**Adjusting strain along [100] under uniaxial stress to bring Fe6CoNi2Pd (P4mm) to a target mean nearest-neighbour distance**

For Fe6CoNi2Pd (P4mm) I look for the strain along [100] under uniaxial stress that brings the mean nearest-neighbour distance to 2.4577 Å, give or take 0.0005 Å, using PBEsol in VASP. I can only run the calculations at -3, -1.5, 0, +1.5 and +3 %.

Starting point: 0 %, giving 2.4606 Å. That is too high, and one run does not tell me which way to move, so I try +1.5 % next. It gives 2.4593 Å.

From a straight line through the last two runs the target should lie at about +3.3 %. At +3 %, the closest I can use, I get 2.4568 Å. Search finished with no setting inside the tolerance. +1.5 % and +3 % sit next to each other and their results enclose 2.4577 Å. The better of the two is +3 %, giving 2.4568 Å. A straight line through both results crosses 2.4577 Å at about +2.5 %.

The table below gives every run in the order it was made.

```
strain (%)  mean nearest-neighbour distance (Å)
0                                        2.4606
1.5                                      2.4593
3                                        2.4568
```